Finding the strain along [0001] under uniaxial stress at which NaAuTe (P6_3/mmc) reaches a target transverse strain

In this protocol the strain along [0001] under uniaxial stress is varied until the transverse strain of NaAuTe (P6_3/mmc), calculated with vdW-DF in SIESTA, matches 0.045 % within 0.008 %. Within the present set of calculations, the setting can take only the values -1, -0.5, +0.5 and +1 %, and values in between are not accessible.

We begin at +1 %, where the calculation yields −0.080 %. As the current result is too low and a crystal that is stretched in one direction usually shrinks across it, the search continues on the side this indicates, with +0.5 %. That run gives −0.041 %.

Drawing a straight line through the two most recent results, we estimate that the target is reached near −0.60 %. We therefore run at −0.5 %, the closest available setting, and obtain 0.040 %. This lies within the tolerance around the target of 0.045 %, so the search ends here after three runs.

All calculations made in the course of this search appear in the table below, in the order in which they were run.

```
strain (%)	transverse strain (%)
1	-0.080
0.5	-0.041
-0.5	0.040
```